This page tracks a search: what pressure brings the lattice parameter a of Cu3Ag3Sn2 (R3m) to 4.476 Å, to within 0.004 Å? The calculations use PBEsol in VASP 6.6.1. We can run the calculations only at 0, 1.5, 3, 4.5 and 6 GPa.

The first run, at 6 GPa, gives 4.428 Å. So far the result is too low. We know that pressure usually shortens the lattice parameters, so the next run uses 4.5 GPa and gives 4.444 Å.

A straight line through the last two runs reaches the target at about 1.5 GPa. The nearest available setting is 1.5 GPa, which gives 4.479 Å. The run at 1.5 GPa gives 4.479 Å and so meets the target of 4.476 Å.